Strain along [100] under uniaxial stress as a means of setting the density of PbZrO3 (Cmcm)

We determine the strain along [100] under uniaxial stress at which the density of PbZrO3 (Cmcm) reaches 8.19 g/cm³ to within 0.01 g/cm³, using PBEsol calculations performed with GPAW 26.7.0. The set of settings at which runs were possible comprises 0, +0.8, +1.6 and +2.4 % and no others.

The search starts at 0 % and returns 8.29 g/cm³. The value obtained so far is too high. Since stretching a crystal usually lowers its density, the next run used +1.6 %, which gave 8.22 g/cm³. A linear estimate based on the last two runs places the target near +2.29 %. The closest available setting is +2.4 %, which yields 8.19 g/cm³. With 8.19 g/cm³ at +2.4 %, the target of 8.19 g/cm³ is reached after three runs.